Target minimum direct gap in crystals of space group R-3c: a candidate search

Which of 11 crystals of space group R-3c has a minimum direct gap of 6.34 eV, within 0.10 eV? This was determined by calculating the minimum direct gap of one candidate at a time in VASP 6.6.1 with revTPSS. Structural relaxation was done separately with r2SCAN, and the relaxed structures were used as input. The following table lists the mean atomic mass of the candidates, which is known beforehand.

| candidate | mean atomic mass (u) |
|---|---|
| InBr3 | 89 |
| Y2Se3 | 83 |
| Sc2Se3 | 65 |
| In2O3 | 56 |
| InF3 | 43 |
| InCl3 | 55 |
| Rb6Br4O | 77 |
| CdCO3 | 34 |
| Al2O3 | 20 |
| Cs6Br4O | 103 |
| NiCO3 | 24 |

For crystals of space group R-3c, earlier results show that a higher mean atomic mass mostly goes with a smaller minimum direct gap. This was used to guide the choice.

1. The first candidate is In2O3, for which a minimum direct gap of 1.22 eV is obtained.
2. To bring the result up, Al2O3 was tried, having a lower mean atomic mass of 20 u. It gives 6.33 eV.

The result lies within tolerance, so this is the crystal being searched for.